The question here is which of 11 crystals that contain titanium has a formation energy of -1.43 eV/atom, within 0.10 eV/atom. The formation energy was calculated with r2SCAN+D3(BJ)-ATM in the unnamed code, for one candidate at a time.

The table below gives the mean nearest-neighbour distance for each candidate, as obtained in earlier calculations.

```
candidate          mean nearest-neighbour distance (Å)
Ti4BrN4Cl3 (Fmm2)                                 2.16
HfTiO4 (I4_1md)                                   1.97
Ti2SiGeO8 (I-4m2)                                 1.72
TiNb2SnS8 (P3m1)                                  2.48
Zr4TiO10 (Immm)                                   2.15
SrCaTi2O6 (R3)                                    1.98
Ba3Ti2SnO9 (Cmmm)                                 2.15
HfTi2Ta2Si5 (R3m)                                 2.55
ZrHfTiGeO8 (I-4)                                  1.92
Ti2NbWO8 (Cm)                                     1.94
Ti3ReSe3S5 (P3m1)                                 2.46
```

Among crystals that contain titanium, a larger mean nearest-neighbour distance mostly goes with a higher formation energy, according to earlier results. This guides which candidate to try next.

We started with Ba3Ti2SnO9, which gives -3.14 eV/atom. This is below the target, so we turned to HfTi2Ta2Si5, whose mean nearest-neighbour distance of 2.55 Å is larger. Its result is -0.34 eV/atom. The linear estimate based on the last two results is a mean nearest-neighbour distance of about 2.39 Å. We therefore calculated Ti3ReSe3S5, whose mean nearest-neighbour distance of 2.46 Å is the closest among those left, and obtained -1.07 eV/atom. Too high a value calls for a smaller mean nearest-neighbour distance. The next candidate is Ti4BrN4Cl3, at 2.16 Å, and it gives -1.82 eV/atom. We ended the search at this point. Both the values obtained so far and the rule used to pick candidates indicate that the wanted crystal should have a mean nearest-neighbour distance between 2.16 Å and 2.46 Å. No candidate left untried lies in this window. The nearest value came from Ti3ReSe3S5 (-1.07 eV/atom).